The question is which of 12 films with (001) faces that contain silver has a surface energy of 1.322 J/m², within 0.100 J/m². We calculate the surface energy one candidate at a time with PBEsol in VASP. Earlier calculations give the following mean nearest-neighbour distance for each candidate.

| candidate | crystal structure | film | mean nearest-neighbour distance (Å) |
|---|---|---|---|
| TaAgS3(001) | Pnma | 6.1 Å | 2.3513 |
| Al3Ag(001) | C2/m | 14.4 Å | 2.7420 |
| AgAsO2(001) | C2 | 18.9 Å | 1.8979 |
| CuAg(001) | C2/m | 8.6 Å | 2.5570 |
| TaAg(001) | P4/nmm | 18.1 Å | 2.7773 |
| Zr2Ag(001) | I4/mmm | 6.0 Å | 2.9367 |
| Hf2Ag(001) | I4/mmm | 5.9 Å | 2.9157 |
| MgAg2(001) | Cmcm | 4.8 Å | 2.8164 |
| AgP2(001) | P2_1/c | 10.7 Å | 2.2562 |
| AgO(001) | I4_1/a | 9.2 Å | 2.0892 |
| Mg2Ag(001) | I4/mmm | 10.1 Å | 2.8125 |
| Ag2Pt3(001) | C2/m | 13.5 Å | 2.7251 |

Among films with (001) faces that contain silver, those with a larger mean nearest-neighbour distance mostly have a higher surface energy as well, judging by earlier results. That shapes which candidate we try.

We start with Zr2Ag(001). Its surface energy is 2.424 J/m². Too high. Next is CuAg(001), whose mean nearest-neighbour distance is smaller at 2.5570 Å, and it gives 1.300 J/m². The search ends here after two runs: CuAg(001) gives 1.300 J/m², within tolerance of the target of 1.322 J/m².